The target was a lattice parameter b of 7.547 Å, within 0.007 Å, for ZrTi6TaSi8 (Pmm2), to be reached by choosing the pressure. The calculations were done with r2SCAN in VASP. No runs were possible at settings other than 0, 4, 8 and 12 GPa.

At 0 GPa, the first result was 7.624 Å. The value so far was too high. Since pressure usually shortens the lattice parameters, the next run used 4 GPa, which gave 7.596 Å. A straight line through the last two runs reached the target at about 11.0 GPa. The nearest available setting was 12 GPa, which gave 7.528 Å. The straight line through the two latest points met the target at about 9.8 GPa. At 8 GPa, the nearest available setting, the result was 7.562 Å. The search closed with no setting inside the tolerance. The results for 8 GPa and 12 GPa, two neighbouring settings, lay on either side of 7.547 Å. Of these, 8 GPa was closer, giving 7.562 Å. A linear estimate put the target at roughly 9.8 GPa.